Question: which of 14 crystals of space group I4/m has a maximum zone-centre phonon frequency without LO shift of 795 cm⁻¹, within 20 cm⁻¹? The maximum zone-centre phonon frequency without LO shift is calculated for one candidate at a time with MACE-MPA-0 in MACE. For each candidate, the mean nearest-neighbour distance is already known from earlier calculations:

| candidate | mean nearest-neighbour distance (Å) |
|---|---|
| La2SnPbO6 | 2.1750 |
| Sr2HfSnO6 | 2.1857 |
| Sr2NbPbO6 | 2.1694 |
| Hf4CrN5 | 2.2034 |
| Mg4ZnS5 | 2.5819 |
| Mg4CdO5 | 2.0917 |
| Ca2NbRuO6 | 2.0978 |
| Sr2LaNbO6 | 2.1821 |
| Sr2ZrTiO6 | 2.1275 |
| ZrHf4N5 | 2.2430 |
| Sr2TiSnO6 | 2.1150 |
| LaLu2AlO6 | 2.0094 |
| Sr2ZrSnO6 | 2.1936 |
| Au4TeSe5 | 2.7506 |

As earlier results for crystals of space group I4/m show, a larger mean nearest-neighbour distance usually means a lower maximum zone-centre phonon frequency without LO shift. Candidates are chosen with this in mind.

A first calculation for Sr2HfSnO6 returns 744 cm⁻¹. That is too low, so a crystal with a smaller mean nearest-neighbour distance is next: Sr2ZrTiO6, with a mean nearest-neighbour distance of 2.1275 Å. It gives 781 cm⁻¹. This is the crystal the search was looking for, so it ends here.